An effective hole mass of 2.007 mₑ, within 0.080 mₑ, is sought among 16 crystals that contain oxygen, calculating the candidates one by one with PBE+D3(BJ) in CP2K. Earlier calculations supply the band gap of the candidates, which the table below collects.

| candidate | structure | band gap (eV) |
|---|---|---|
| Ga2O3 | Ia-3 | 2.2 |
| RbO | Immm | 1.8 |
| ZnSn5O6 | Pmm2 | 0.4 |
| Sb2O3 | P-3m1 | 0.3 |
| SiGeSn2O8 | Pm | 1.1 |
| As2O3 | P-3m1 | 0.8 |
| CsO | Immm | 1.7 |
| BaCaMgTeO6 | F-43m | 1.7 |
| Mg2GeSnO4 | Pm | 1.4 |
| Bi2O3 | P-3m1 | 1.0 |
| LiBiH4O4 | P2/m | 1.6 |
| K2ZnCdO3 | P2_1 | 1.0 |
| LiAsO2 | R-3m | 1.1 |
| Li7AgO4 | P-43m | 2.5 |
| CaH2O2 | P-3m1 | 4.2 |
| SnSiO4 | C2 | 2.5 |

In crystals that contain oxygen, as earlier results show, the effective hole mass mostly rises with the band gap, being larger where the band gap is larger, and the choice follows this. The search starts with LiAsO2, which gives 0.981 mₑ. The result is too low, which points to a larger band gap. The next candidate is therefore Ga2O3, with a band gap of 2.2 eV, and it gives 1.964 mₑ. The crystal sought is thus found, its value meeting the target of 2.007 mₑ within the tolerance.